Our question: among 10 crystals of space group Pmm2, which one has a maximum zone-centre phonon frequency without LO shift of 280 cm⁻¹, to within 20 cm⁻¹? Each candidate is calculated separately with PET-MAD-S 1.6+D3(BJ) in UPET 0.3.1.

Here is the mean atomic mass of each candidate, known before the search begins.

```json
[
  {"candidate": "YAl2InN4", "mean atomic mass (u)": 39.21},
  {"candidate": "YSc3In2N6", "mean atomic mass (u)": 44.79},
  {"candidate": "YAl2GaN4", "mean atomic mass (u)": 33.58},
  {"candidate": "Al4As3P", "mean atomic mass (u)": 45.46},
  {"candidate": "Cd2Hg2SeS3", "mean atomic mass (u)": 100.14},
  {"candidate": "Al2Se2BrCl", "mean atomic mass (u)": 54.54},
  {"candidate": "WMo3Se2S6", "mean atomic mass (u)": 68.50},
  {"candidate": "Ti2BrN2Cl", "mean atomic mass (u)": 39.85},
  {"candidate": "B4P3N", "mean atomic mass (u)": 18.77},
  {"candidate": "B8AsPN6", "mean atomic mass (u)": 17.28}
]
```

Earlier results for crystals of space group Pmm2 show that those with a higher mean atomic mass mostly have a lower maximum zone-centre phonon frequency without LO shift. We can use this to guide our choice.

We start with Al4As3P. The calculation gives 420 cm⁻¹.

We are above the target, so we go to Al2Se2BrCl, whose mean atomic mass of 54.54 u is higher. This gives 398 cm⁻¹.

To bring the value down toward the target, we try WMo3Se2S6, with a higher mean atomic mass of 68.50 u. The result is 431 cm⁻¹.

Against our expectation, WMo3Se2S6 gives a result further from the target. Clearly more than the mean atomic mass matters here, and we carry on. To bring the value down toward the target, we try Cd2Hg2SeS3, with a higher mean atomic mass of 100.14 u. The result is 274 cm⁻¹.

We are now close enough to the target of 280 cm⁻¹, and this crystal is the one we wanted.